Using rigid-ion Morse in LAMMPS, we search for the biaxial strain in the (111) plane that brings the strain normal to the plane of MgO (rock salt) to 0.7 %, accepting any result within 0.2 %. The calculations can be done at -2.4, -1.2, +1.2 and +2.4 % and at no other settings.

The first run, at -2.4 %, gives 1.5 %. Our current value was too high. Physics helps here: a crystal that is stretched in a plane usually gets thinner across it. That fixes the side of the next setting, -1.2 %, and the run there gave 0.8 %. That result falls inside the tolerance, and the search ends after two runs.